### Target mean nearest-neighbour distance of Al4SbAs2P (I-4) and the corresponding biaxial strain in the (001) plane

The question is at which biaxial strain in the (001) plane the mean nearest-neighbour distance of Al4SbAs2P (I-4) comes to 2.4508 Å, within 0.0010 Å. It was answered by calculations with PBEsol using Quantum ESPRESSO 7.5. Only the values 0, +0.8, +1.6 and +2.4 % can be sampled in the calculations.

Initially, a value of 2.4441 Å was obtained at 0 %. Because stretching a crystal usually moves its atoms apart, a value that is too low indicates on which side the next setting should lie. Accordingly, +1.6 % was tried, with a result of 2.4573 Å. By a linear estimate, the target is reached at about +0.81 %. The run at the nearest setting, +0.8 %, yielded 2.4507 Å. As this falls within the tolerance, no further settings were examined.